## AlGaAsP (P3m1): volume per atom as controlled by biaxial strain in the (0001) plane

The question addressed here is what biaxial strain in the (0001) plane gives AlGaAsP (P3m1) a volume per atom of 21.00 Å³, to within 0.03 Å³. Each step is a calculation with LDA, carried out in GPAW. The available settings are limited to -1, -0.5, 0, +0.5 and +1 %.

Run 1 is at 0 % and gives 21.17 Å³.

It is known that stretching a crystal usually gives it more volume. As the value at this point was too high, −1 % was chosen next and returned 20.85 Å³.

From a linear estimate the target should lie at roughly −0.53 %. The run is made at −0.5 %, the closest available setting, and returns 21.01 Å³.

This is within the tolerance of the target, so the search ends here.